A target maximum atomic spin moment among crystals of space group R3m that contain silicon

Which of 11 crystals of space group R3m that contain silicon has a maximum atomic spin moment of 0.71 μB, within 0.04 μB? To find out, we run PBEsol calculations in VASP, one candidate per run. From earlier calculations we already know the mean nearest-neighbour distance of each candidate:

| candidate | mean nearest-neighbour distance (Å) |
|---|---|
| NbCrSiC | 2.163 |
| Co3Si2SeS | 2.214 |
| V2NiPdSi2 | 2.361 |
| VSi4C5 | 1.890 |
| HfVSiC | 2.230 |
| V2NiPtSi2 | 2.358 |
| V2CoNiSi2 | 2.317 |
| TiCrSiN | 2.121 |
| Fe3Co3Si2 | 2.392 |
| V2NiIrSi2 | 2.368 |
| VCrSiC | 2.110 |

Because earlier results for crystals of space group R3m that contain silicon show a larger mean nearest-neighbour distance mostly paired with a larger maximum atomic spin moment, the mean nearest-neighbour distance guides which candidate to try.

1. The search opens with Fe3Co3Si2, with a maximum atomic spin moment of 2.69 μB.
2. The result exceeds the target, and the search turns to a smaller mean nearest-neighbour distance. The choice is VSi4C5, at 1.890 Å, which yields 0.73 μB.

So this is the crystal we were looking for.